This search asks which of 11 crystals that contain iodine has a formation energy of -0.51 eV/atom, within 0.03 eV/atom. We calculate the formation energy with PET-OMat-S in UPET 0.3.1, one candidate at a time.

Earlier calculations supply these values of the mean nearest-neighbour distance for the candidates:

| candidate | mean nearest-neighbour distance (Å) |
|---|---|
| Cs2InAuI6 (P4/mmm) | 3.1970 |
| NaBiPI (R3m) | 2.9565 |
| TlGeI3 (P2_1/m) | 2.9766 |
| K2In2IBr2Cl (P4mm) | 3.2666 |
| CaMg2CdI2N2 (Cmm2) | 2.3300 |
| SrLaI4 (C2/c) | 3.3639 |
| K3BaSe2I (P4/mmm) | 3.3790 |
| Mg3CdI2N2 (Cmm2) | 2.2933 |
| SrCaAsI (Pmm2) | 2.9630 |
| Rb2LiSbI6 (Fm-3m) | 3.2486 |
| Cs2SnI4Br2 (I4/mmm) | 3.1111 |

This trend holds for crystals that contain iodine in earlier results: as the mean nearest-neighbour distance gets larger, the formation energy mostly gets lower. It guides which candidate comes next.

First, we calculate K3BaSe2I and obtain -1.36 eV/atom.

To raise the value, the next candidate is Mg3CdI2N2, with a smaller mean nearest-neighbour distance of 2.2933 Å. It gives -0.53 eV/atom.

This is the crystal the search looks for, so the search stops.